Finding the share of Mg replaced by Cu that gives MgO (rock salt) a target lattice parameter a

We search for the share of Mg replaced by Cu that sets the lattice parameter a of MgO (rock salt) to 4.2033 Å within 0.0003 Å. Each run uses r2SCAN in GPAW 26.7.0. Calculations are available only at 0, 25, 50, 75 and 100 %.

The first run, at 0 %, gives 4.2107 Å. The opening run, at an extreme setting, returns too high a value. This leaves settings on one side only. With 50 %, the result is 4.2039 Å. The change moved toward the target but fell short. The next run goes further, to 75 %. This yields 4.2023 Å. The search ends without a setting inside the tolerance. The target, 4.2033 Å, falls between the results of the neighbours 50 % and 75 %. Of these, 50 % is closer, at 4.2039 Å. A linear estimate places the target at about 59 %.